Using MACE-MPA-0 in MACE 0.3.16, we calculate the mean nearest-neighbour distance of Al2CoNi (P2/m) at several settings of the biaxial strain in the (010) plane, looking for the one that gives 2.4929 Å within 0.0030 Å. Runs are available at -1.5, -0.75, 0, +0.75 and +1.5 % and at no other settings.

A first calculation at 0 % yields 2.4836 Å. The value so far is too low. We know that stretching a crystal usually moves its atoms apart, so the next setting to try is +1.5 %. It gives 2.5024 Å.

The straight line through our last two points crosses the target near +0.74 %. Running at +0.75 %, the closest setting, gives 2.4931 Å. We are now close enough to the target of 2.4929 Å, and the search is complete after three runs.